Picking a crystal by its density from crystals of two elements

Using MS-PBEl in VASP, I calculate the density of 15 crystals of two elements one by one until one comes to 5.62 g/cm³, within 0.40 g/cm³. The mean atomic mass of each candidate is already known and listed below.

| candidate | mean atomic mass (u) |
|---|---|
| Si5Ge7 (Pm) | 54.07 |
| WO3 (P4/nmm) | 57.96 |
| ZnS (wurtzite) | 48.72 |
| AgAu3 (Pmm2) | 174.69 |
| WSi2 (I4/mmm) | 80.00 |
| NbS (I4_1md) | 62.48 |
| Ga2O3 (R-3c) | 37.49 |
| Si3Ge (R3m) | 39.22 |
| InAg3 (I4/mmm) | 109.61 |
| Ni3Ge (Cu3Au type) | 62.18 |
| MoO2 (P4_2/mnm) | 42.65 |
| NbMo5 (P4/mmm) | 95.44 |
| AlNi (CsCl type) | 42.84 |
| InSb (wurtzite) | 118.29 |
| TaB (rock salt) | 95.88 |

In earlier results for crystals of two elements, the mean atomic mass and the density mostly rise together: a higher mean atomic mass usually means a higher density. I let this guide the search.

My first calculation is for AgAu3, which gives 17.01 g/cm³. This is too high, so I take a crystal with a lower mean atomic mass next: WO3, whose mean atomic mass is 57.96 u. It gives 6.74 g/cm³. The last two results, joined by a straight line, point to a mean atomic mass of about 45.23 u. I pick AlNi, the nearest remaining candidate with 42.84 u, which gives 6.00 g/cm³. With this result I have found the crystal I was looking for.